Among 15 crystals of four elements, we want one whose shear modulus comes to 23.1 GPa, within 3.0 GPa. The calculations use SevenNet-0 in SevenNet, one candidate at a time. Earlier calculations give us the formation energy of every candidate, listed here:

| candidate | structure | formation energy (eV/atom) |
|---|---|---|
| MgAlInO4 | R3m | -2.43 |
| Ba3Cu3SiGe2 | R32 | -0.37 |
| AlGaSbP | Pmm2 | -0.29 |
| EuFe2AsP | I4mm | -0.80 |
| BaCaFeH6 | F-43m | -0.51 |
| Mg2SiSnN4 | P2_1 | -0.77 |
| NaLaTi2O6 | P4/mmm | -3.08 |
| Al6NiCuPt2 | P3m1 | -0.73 |
| LaYSc2O6 | Pmn2_1 | -3.57 |
| Ba3ZrSn2O9 | Cmmm | -2.59 |
| ScAl2GaSb4 | P4/mmm | -0.24 |
| LiSc2NbO6 | Pm | -2.96 |
| CrAgTeSe | R3m | -0.28 |
| ZrHfNi6B | P4mm | -0.49 |
| MnCo3Ni2Pt2 | C2/m | -0.06 |

Earlier results tell us something useful about crystals of four elements: when the formation energy is higher, the shear modulus is mostly lower. This guides which candidate we pick.

Our first candidate, NaLaTi2O6, gives 83.5 GPa. That is too high, so next we try a crystal with a higher formation energy: CrAgTeSe, whose formation energy is -0.28 eV/atom. It gives 8.3 GPa. A linear estimate based on the last two results points to a formation energy of about -0.83 eV/atom. We pick EuFe2AsP, whose formation energy of -0.80 eV/atom is nearest among the remaining crystals, and get 28.4 GPa. The linear estimate from the last two results is a formation energy of about -0.66 eV/atom. Among those left, Al6NiCuPt2 is nearest at -0.73 eV/atom, and its result is 33.8 GPa. This time the rule of thumb did not work: the result for Al6NiCuPt2 moved away from the target. Other things besides the formation energy matter, and the search goes on. We are above the target, which points to a higher formation energy. The next candidate is AlGaSbP, with a formation energy of -0.29 eV/atom, and it gives 21.6 GPa. So this is the crystal we were looking for, and the search stops here after five runs.